For HfSn3SeS7 (P3m1), the question is which pressure yields a mean nearest-neighbour distance of 2.5471 Å within 0.0020 Å. Calculations with SevenNet-0+D3(BJ), carried out in SevenNet, provide the answer. It should be kept in mind that the calculations were restricted to 0, 1.5, 3, 4.5 and 6 GPa.

We begin at 1.5 GPa, where the calculation yields 2.5719 Å. The current value is too high, and the physics offers a clear guide here: pressure usually brings the atoms closer together. Following this, the search turns to 4.5 GPa, where the value is 2.5541 Å.

From a linear estimate based on the last two runs, the target should lie near 5.7 GPa. A run at the nearest available setting, 6 GPa, gives 2.5462 Å. That result is close enough to the target, so no further runs are needed. In total the search took three runs.

Taken together, the runs described above are shown in the table that follows, in the order they were completed.

| pressure (GPa) | mean nearest-neighbour distance (Å) |
|---|---|
| 1.5 | 2.5719 |
| 4.5 | 2.5541 |
| 6 | 2.5462 |